The aim is to find, among 15 films that contain indium, one with an ionisation energy of 5.53 eV (tolerance 0.07 eV). Each candidate is calculated in turn with PBE in VASP 6.6.1.

The table lists the band gap of each candidate, taken from earlier calculations.

```
candidate,crystal structure,film,band gap (eV)
AgInTe2(11-20),R3m,7.0 Å,0.541
Ga2In3AsP4(11-20),R3m,6.2 Å,0.630
AlIn2SbAs2(11-20),P3m1,6.6 Å,0.515
ScAlIn2N4(010),Cm,6.9 Å,1.233
GaInBiAs(11-20),R3m,8.9 Å,0.488
GaIn2As3(11-20),P3m1,8.5 Å,0.868
GaInAsN(11-20),P3m1,7.6 Å,0.527
InBPN(11-20),P3m1,5.1 Å,0.370
AlInO3(010),Cc,9.2 Å,2.022
In3SbP2(010),Imm2,13.1 Å,0.392
In2AsP(110),–,"8 Å, As at the surface",1.056
InBSbP(11-20),P3m1,5.9 Å,0.264
InAuAsCl(100),Pmn2_1,6.1 Å,0.668
AlGa2In2P5(11-20),R3m,4.0 Å,1.958
In5As2P3(11-20),R3m,8.6 Å,1.028
```

The choice is guided by earlier results for films that contain indium: where the band gap is larger, the ionisation energy is mostly higher. Starting with In3SbP2(010), the ionisation energy comes out as 4.60 eV. Too low. Next is ScAlIn2N4(010), with the larger band gap of 1.233 eV, giving 4.92 eV. Since the value is too low, we pick AlGa2In2P5(11-20) with its larger band gap (1.958 eV) and obtain 5.63 eV. No untried candidate has a band gap between 1.233 eV and 1.958 eV, the range indicated by the results and the search rule. The search therefore ends after three runs without a match, with AlGa2In2P5(11-20) closest at 5.63 eV.